## Finding the strain along [010] under uniaxial stress that gives Mn2GaPt (Pmmm) a chosen density

At which strain along [010] under uniaxial stress does the density of Mn2GaPt (Pmmm) reach 11.486 g/cm³ within 0.006 g/cm³? Determined by calculations with PBEsol in VASP 6.6.1. Calculations can be run at -2, -1, 0, +1 and +2 % and at no other settings.

At +2 % the value is 11.413 g/cm³. Current value: too low. Because stretching a crystal usually lowers its density, the search moves to 0 % and obtains 11.486 g/cm³. That matches 11.486 g/cm³ within tolerance, and the search stops here, after two runs.